At which biaxial strain in the (001) plane does the density of YAlGa2N4 (Pm) reach 5.24 g/cm³, within 0.01 g/cm³? We answer this with a series of PBEsol calculations in Quantum ESPRESSO. Because the runs could be performed only at -1.6, -0.8, 0, +0.8 and +1.6 %, the search for the wanted value is restricted to these settings.

We begin at +1.6 %, which yields 5.05 g/cm³. The value so far was too low. Because stretching a crystal usually lowers its density, the next run used 0 %, which gave 5.14 g/cm³.

From the last two runs, a linear estimate puts the target at roughly -1.78 %. At -1.6 %, the closest setting available, the result is 5.23 g/cm³. The result falls within the tolerance, which ends the search after three runs.

Taken together, the runs form the sequence shown in the table below, from first to last.

\begin{tabular}{lr}
\hline
strain (\%) & density (g/cm³) \\
\hline
1.6 & 5.05 \\
0 & 5.14 \\
-1.6 & 5.23 \\
\hline
\end{tabular}